# Volume per atom of Ga5SbAs4 (R3m) as a function of biaxial strain in the (10-10) plane

For Ga5SbAs4 (R3m), the biaxial strain in the (10-10) plane is varied until the volume per atom is within 0.050 Å³ of 24.554 Å³. All runs use vdW-DF-C09 in SIESTA. No runs are provided outside the set -3, -2, -1 and 0 %.

Run 1: -2 %, result 23.910 Å³. Value so far: too low. Physically, stretching a crystal usually gives it more volume. The search therefore moves to -1 %, with the result 24.227 Å³. A linear estimate based on the last two runs gives 0.0 %. The closest available setting is 0 %. It yields 24.560 Å³. With 24.560 Å³ at 0 %, the target of 24.554 Å³ is met after three runs.